Calculations with LDA in GPAW 26.7.0 are used to find at which thickness of a film with (100) faces the ionisation energy of AlGa2As3 (Imm2) comes to 5.317 eV, within 0.020 eV. Before these calculations, all structures had been relaxed with r2SCAN. The choice of setting is limited to 4, 6, 8 and 10 Å.

First run: 4 Å, giving 5.597 eV. The first run was at an end of the available range, and the result came out too high. This leaves settings on one side only. The next choice is 8 Å, which gives 5.314 eV. This lies within the tolerance. The search stops here, after two runs.